**Choosing the shear strain between [11-20] and [0001] that gives Ti4AlSnC2 (P-6m2) its target mean nearest-neighbour distance**

The mean nearest-neighbour distance of Ti4AlSnC2 (P-6m2) is to be brought to 2.319 Å, within 0.002 Å, by choosing the shear strain between [11-20] and [0001]. Each run is a PBE calculation in SIESTA 5.4.2. The runs are restricted to 0, +2.25, +4.5 and +6.75 %, and no other settings are available.

At 0 % the result is 2.333 Å. The first run, at the outermost setting, gave a value that is too high. With that, the search can only move in one direction. Next comes +2.25 %, with a result of 2.318 Å. This meets the target: at +2.25 % the value is 2.318 Å, against 2.319 Å, after two runs.